The biaxial strain in the (001) plane is varied until the density of Si7Ge3 (Imm2), calculated with PET-OMAD-S in UPET 0.3.1, lies within 0.008 g/cm³ of 3.277 g/cm³. Calculations are available only at -1.5, 0, +1.5 and +3 %.

The search starts at 0 %, which gives 3.323 g/cm³. So far the result is too high, and stretching a crystal usually lowers its density. The search therefore continues with +1.5 %, giving 3.271 g/cm³. The result is within the tolerance, and no further run is needed.